Which of 13 crystals of two elements has a Fermi velocity of 6.486 ×10⁵ m/s, within 0.300 ×10⁵ m/s? The Fermi velocity is calculated for one candidate at a time with PBE+SOC in SIESTA.

Candidates and their volume per atom, from prior calculations:

```
candidate,structure,volume per atom (Å³)
ScSb,rock salt,25.72
InCu,R-3m,18.62
Na2F,CdI2 type,20.03
ScS,rock salt,17.81
SrCd,CsCl type,32.78
CdTe,rock salt,28.27
MgAg,CsCl type,18.70
ZrN,rock salt,12.21
CuSn,R-3m,19.40
GaP,WC type,18.13
NaSr,CsCl type,44.32
HgTe,rock salt,27.66
SrLi,CsCl type,36.83
```

For crystals of two elements, previous results link a larger volume per atom to a lower Fermi velocity in most cases, which informs the next choice. First calculated: InCu, at 11.863 ×10⁵ m/s. Since the value is above the target, a candidate with a larger volume per atom follows: SrLi, at 36.83 Å³. Result: 5.092 ×10⁵ m/s. A linear estimate from the last two results gives a volume per atom of about 33.08 Å³. The closest remaining candidate is SrCd (32.78 Å³), which yields 5.746 ×10⁵ m/s. The straight line through the last two results reaches the target at a volume per atom of about 28.20 Å³, and CdTe (28.27 Å³) is closest among those left. It gives 4.722 ×10⁵ m/s. The result for CdTe lies further from the target, although the volume per atom suggested otherwise. The search continues with this in mind. To bring the value up, CuSn is taken next, with a smaller volume per atom of 19.40 Å³. It gives 11.893 ×10⁵ m/s. From the last two points, a linear estimate points to a volume per atom of roughly 26.09 Å³. ScSb, with 25.72 Å³, is the nearest candidate left. Its result is 6.483 ×10⁵ m/s. This crystal meets the criterion, so no further candidates are checked.